This search looked among 13 crystals of space group C2/m for one with a net spin moment per atom of 0.582 μB, within 0.030 μB. Candidates were calculated one after another using PBEsol in VASP. Earlier calculations had already given the density of states near the Fermi level for every candidate, as shown in the following table.

```json
[
  {"candidate": "Ti3CrN4", "DOS within 0.2 eV of the Fermi level (states/eV per atom)": 0.4},
  {"candidate": "RuSnPb2O6", "DOS within 0.2 eV of the Fermi level (states/eV per atom)": 0.4},
  {"candidate": "Cr2CoSe4", "DOS within 0.2 eV of the Fermi level (states/eV per atom)": 0.5},
  {"candidate": "Mg3CuO4", "DOS within 0.2 eV of the Fermi level (states/eV per atom)": 0.4},
  {"candidate": "CaHfMn4Si4", "DOS within 0.2 eV of the Fermi level (states/eV per atom)": 0.5},
  {"candidate": "In6FeMo", "DOS within 0.2 eV of the Fermi level (states/eV per atom)": 0.6},
  {"candidate": "TaFeSi2Pb2", "DOS within 0.2 eV of the Fermi level (states/eV per atom)": 0.6},
  {"candidate": "FeNiB8", "DOS within 0.2 eV of the Fermi level (states/eV per atom)": 0.5},
  {"candidate": "FeNiRu2", "DOS within 0.2 eV of the Fermi level (states/eV per atom)": 1.2},
  {"candidate": "FeCo3Si2", "DOS within 0.2 eV of the Fermi level (states/eV per atom)": 0.9},
  {"candidate": "Co2PdPt", "DOS within 0.2 eV of the Fermi level (states/eV per atom)": 1.1},
  {"candidate": "Ni4Pd", "DOS within 0.2 eV of the Fermi level (states/eV per atom)": 1.7},
  {"candidate": "TiFe2BiO6", "DOS within 0.2 eV of the Fermi level (states/eV per atom)": 0.5}
]
```

Candidates were chosen using a trend seen in earlier results for crystals of space group C2/m, where a higher density of states near the Fermi level mostly came with a larger net spin moment per atom. The first calculation, for FeNiRu2, gave a net spin moment per atom of 0.518 μB. The result was below the target, and the next candidate was chosen with a higher density of states near the Fermi level. This was Ni4Pd (1.7 states/eV per atom), which gave 0.572 μB. The value was within the tolerance, so this crystal was taken as the result of the search.